# Looking for a target formation energy among crystals that contain tantalum

Which of these 12 crystals that contain tantalum reaches a formation energy of −0.398 eV/atom (within 0.050 eV/atom)? We check one candidate after another with PBEsol calculations in VASP.

From previous calculations, we already know the mean nearest-neighbour distance of every candidate. They are listed below.

| candidate | structure | mean nearest-neighbour distance (Å) |
|---|---|---|
| Sr3Ta2O8 | R-3m | 1.99 |
| Ti2TaNbAl12 | Pmmm | 2.70 |
| TaNbW2S8 | Pm | 2.38 |
| TiTaGe | I4/mmm | 2.62 |
| TaFeS2O2 | P2/m | 2.11 |
| Zr2TaNbC2N2 | Pc | 2.22 |
| Ta4AlC3 | P6_3/mmc | 2.27 |
| TaP | WC type | 2.52 |
| TaRuW | Amm2 | 2.67 |
| TaW2CN2 | P3m1 | 2.18 |
| TaNb3N4 | Pmmm | 2.18 |
| Ta5Ag3 | C2/m | 2.69 |

Earlier results for crystals that contain tantalum show that those with a larger mean nearest-neighbour distance mostly have a higher formation energy. We use that to pick the next candidate. We start with TaP, which gives −1.012 eV/atom. To bring the value up, we choose a crystal with a larger mean nearest-neighbour distance, namely Ti2TaNbAl12 (2.70 Å). The result is −0.393 eV/atom. So this crystal matches within the tolerance, and the search stops here.